The question is which of 10 crystals of three elements has an effective electron mass of 0.085 mₑ, to within 0.020 mₑ. The effective electron mass is calculated for one candidate at a time with PBE in the unnamed plane-wave code.

Earlier calculations give the following values of minimum direct gap for the candidates.

| candidate | minimum direct gap (eV) |
|---|---|
| ZnSnO3 (R3c) | 1.1 |
| ZrGeO4 (Cmmm) | 1.3 |
| Sc3AlN4 (C2/m) | 1.4 |
| LiInO2 (P6_3/mmc) | 1.9 |
| ZnCdTe2 (P-4m2) | 0.7 |
| SiGeO4 (C2) | 4.2 |
| YGa2N3 (P-3m1) | 1.4 |
| LiAlO2 (R-3m) | 6.3 |
| Ga4InP5 (R3m) | 0.9 |
| Al2AsP (R3m) | 2.1 |

Among crystals of three elements, a larger minimum direct gap has mostly gone with a larger effective electron mass in earlier results. The search uses this as a guide.

We begin with LiInO2. Its effective electron mass is calculated as 0.323 mₑ. As the result is above the target, the next candidate should have a smaller minimum direct gap. ZnCdTe2, at 0.7 eV, comes out at 0.064 mₑ. On a straight line through the last two results, the target would lie at a minimum direct gap of roughly 0.8 eV. Among the remaining candidates Ga4InP5 comes closest, with 0.9 eV. It gives 0.087 mₑ. That is the one. Three runs in all.